Screening crystals that contain titanium for a target density of states near the Fermi level

We search 10 crystals that contain titanium for a crystal with a density of states near the Fermi level of 0.80 states/eV per atom, accepting deviations up to 0.02 states/eV per atom. Each candidate is calculated separately with PBEsol in Quantum ESPRESSO. Earlier calculations provide the volume per atom for every candidate, and these values are collected in the table below.

\begin{tabular}{lr}
\hline
candidate & volume per atom (Å³) \\
\hline
TiTaC2 (P4/mmm) & 10.458 \\
TiH2 (rutile) & 7.751 \\
TiNbSi4 (F222) & 14.091 \\
TiPtRuW (P4mm) & 15.063 \\
TiZn2Pd (P4/mmm) & 14.330 \\
TiN (zinc blende) & 11.778 \\
TiNb2CN2 (Imm2) & 10.300 \\
Ti2CuAg (P4mm) & 15.084 \\
TiRh2W (P4/mmm) & 14.435 \\
TiTaPb2O6 (I4/m) & 12.581 \\
\hline
\end{tabular}

The choice of candidate follows a trend seen in earlier results for crystals that contain titanium: where the volume per atom is larger, the density of states near the Fermi level is mostly higher as well.

The search starts with TiNb2CN2, whose density of states near the Fermi level is calculated to be 0.34 states/eV per atom.

This is too low, so the next candidate should have a larger volume per atom. We choose TiPtRuW, whose volume per atom is 15.063 Å³, and obtain 0.80 states/eV per atom.

This lies within the tolerance around the target of 0.80 states/eV per atom, so this crystal is the one sought, found after two runs.